### Finding the biaxial strain in the (100) plane that gives CoSO4 (Cmcm) a chosen in-plane stress

We want to find the biaxial strain in the (100) plane at which the in-plane stress of CoSO4 (Cmcm) reaches 2.0 GPa, within 0.2 GPa. To answer this, we run SevenNet-0 calculations in SevenNet 0.13.0. The settings open to us are limited to -2.4, -1.2, +1.2 and +2.4 %, so only these can be considered.

We begin at -2.4 %, which gives -2.0 GPa. The result is too low. Physics helps with the next choice here: more stretching needs more tensile stress. Following this, we move to +1.2 %, which gives 0.9 GPa. By a linear estimate through the last two runs, the target lies near +2.6 %. The run at +2.4 %, the nearest available setting, gives 1.9 GPa. Since this falls within the tolerance, the search ends after three runs.

All runs described above are summarised in the next table, in the order in which they were made.

```
strain (%)  in-plane stress (GPa)
-2.4                         -2.0
1.2                           0.9
2.4                           1.9
```